The strain along [0001] under uniaxial stress at which Al5Mo (P6_322) reaches a given transverse strain

Task: find the strain along [0001] under uniaxial stress at which Al5Mo (P6_322) has a transverse strain of 0.218 %, within 0.040 %. The runs use r2SCAN in VASP. Runs are possible only at -2, -1, +1 and +2 %.

Start at +1 %. The result is −0.184 %. So far the value is too low. Since a crystal that is stretched in one direction usually shrinks across it, we move to −2 %. The result is 0.402 %.

A linear estimate from the last two runs gives about −1.1 %. The closest setting we can use is −1 %. The result is 0.191 %. The result is close enough to 0.218 %. The search ends after three runs.